**Exercise: setting the volume per atom of TiSnSe4 (P2/m) by changing the biaxial strain in the (100) plane**

Here the task is to tune the biaxial strain in the (100) plane until the volume per atom of TiSnSe4 (P2/m) is 23.9 Å³, within 0.1 Å³. The runs are done with r2SCAN+D3(BJ) in VASP 6.6.1. Keep in mind that runs exist for -3, -2, -1 and 0 % only.

At 0 %, the first calculation gives 24.2 Å³. We move to -1 %, since the value so far is too high and stretching a crystal usually gives it more volume. This run gives 24.1 Å³.

From a straight line through the last two points, the target should lie near -3.0 %. The closest setting we can use is -3 %, and there the result is 23.6 Å³. The linear estimate from the last two runs is about -1.8 %. Of the available settings, -2 % is nearest. It gives 23.9 Å³. With 23.9 Å³ at -2 %, the target of 23.9 Å³ is met after four runs.